Which of 11 films that contain antimony has a minimum direct gap of 0.53 eV, within 0.05 eV? Candidates were calculated one at a time with PBE in Quantum ESPRESSO.

Each candidate's mean nearest-neighbour distance, known from previous calculations, is shown in the table below.

| candidate | crystal structure | film | mean nearest-neighbour distance (Å) |
|---|---|---|---|
| Li3Sb(0001) | P6_3/mmc | 8.3 Å | 2.660 |
| CaZrSb2(11-20) | R-3m | 4.2 Å | 2.898 |
| AlGaSbAs(11-20) | P3m1 | 4.2 Å | 2.506 |
| Ga2BiSb(11-20) | R3m | 8.9 Å | 2.710 |
| LaSbSe2O(100) | P4/nmm | 8.1 Å | 2.483 |
| GaAgSbCl(11-20) | R3m | 8.7 Å | 2.505 |
| AlSb(110) | zinc blende | 11.0 Å | 2.678 |
| In2SbP(11-20) | P3m1 | 4.4 Å | 2.594 |
| Na3Sb(0001) | P6_3/mmc | 4.8 Å | 3.071 |
| In6BiSb2AsP2(100) | – | 9 Å, Bi at the surface | 2.669 |
| Al2In2SbP3(11-20) | – | 8 Å, Sb at the surface | 2.433 |

Earlier results for films that contain antimony showed that those with a larger mean nearest-neighbour distance mostly had a smaller minimum direct gap. This guided the choice of candidates.

GaAgSbCl(11-20) came first and gave a minimum direct gap of 1.55 eV. The value was above the target. A larger mean nearest-neighbour distance was needed, and CaZrSb2(11-20), at 2.898 Å, gave 0.97 eV. Too high, so the search moved to a larger mean nearest-neighbour distance, choosing Na3Sb(0001) at 3.071 Å. It gave 0.56 eV. Its result matched 0.53 eV within the tolerance, which made it the crystal looked for.